### Finding a suitable density among crystals that contain rhenium

We ask which of 10 crystals that contain rhenium has a density of 5.53 g/cm³, within 0.10 g/cm³. The density is calculated with PBE+D3(BJ) in GPAW, one candidate at a time. We start from the mean atomic mass of the candidates, which is known and listed here.

| candidate | mean atomic mass (u) |
|---|---|
| ReMoSn2S8 (P3m1) | 64.7 |
| ReTeSe (P6_3mc) | 130.9 |
| ReMoS4 (P-6m2) | 68.4 |
| Hf3ReS8 (P-6m2) | 81.5 |
| ReWMo2S8 (P3m1) | 68.2 |
| ReTeSe (P3m1) | 130.9 |
| Re2SeS3 (Cm) | 91.3 |
| Ta2ReMoSe8 (P3m1) | 106.3 |
| TiReSe4 (P-6m2) | 91.7 |
| ReW2MoSe8 (P3m1) | 106.8 |

Within crystals that contain rhenium, earlier results link a higher mean atomic mass to a higher density in most cases, which offers a guide for the search.

A first calculation on Re2SeS3 yields 8.50 g/cm³. As the value is too high, the next candidate should have a lower mean atomic mass. For ReMoSn2S8, with 64.7 u, the calculation gives 5.50 g/cm³. That crystal meets the target within the tolerance, so the search concludes here, having taken two runs.